# Strain along [100] under uniaxial stress as a control parameter for the density of TiMo3Ge8 (Pm)

The strain along [100] under uniaxial stress at which the density of TiMo3Ge8 (Pm) equals 8.127 g/cm³ within 0.006 g/cm³ is sought. Calculations are carried out with PBEsol in GPAW. Only the settings -3, -2, -1 and 0 % are available for runs.

The first run is made at 0 % and gives 8.093 g/cm³.

The value obtained so far is too low. Since stretching a crystal usually lowers its density, the next run is made with -1 %, which gives 8.131 g/cm³. This is within the tolerance around the target of 8.127 g/cm³, and the search is ended after two runs.